The question is which of 9 films with (11-20) faces has an ionisation energy of 5.168 eV, within 0.050 eV. The ionisation energy is calculated for one candidate at a time with MS2 in VASP 6.6.1. The crystal structures had been relaxed with r2SCAN before these calculations. Each candidate's band gap, known from earlier calculations, appears in the following table.

| candidate | crystal structure | film | band gap (eV) |
|---|---|---|---|
| CdHgSeS(11-20) | R3m | 8.5 Å | 1.3 |
| MgCdSeS(11-20) | P3m1 | 6.2 Å | 2.7 |
| CsAsF6(11-20) | R-3 | 11.1 Å | 6.2 |
| CdPbTeSe(11-20) | R3m | 8.5 Å | 1.2 |
| AlInAs2(11-20) | P3m1 | 10.4 Å | 1.4 |
| AlBPN(11-20) | P3m1 | 11.1 Å | 1.9 |
| Al2InBP4(11-20) | P3m1 | 9.4 Å | 1.3 |
| Al3Ga2Sb5(11-20) | R3m | 8.7 Å | 0.9 |
| Pb2SeS(11-20) | R-3m | 4.3 Å | 1.8 |

Guiding the choice is a trend seen in earlier results for films with (11-20) faces, where a larger band gap mostly goes with a higher ionisation energy. The search opens with Pb2SeS(11-20), which gives 4.897 eV. Too low. Next comes AlBPN(11-20), whose band gap is larger, at 1.9 eV, and its result is 5.139 eV. Thus the crystal being looked for is found after two runs.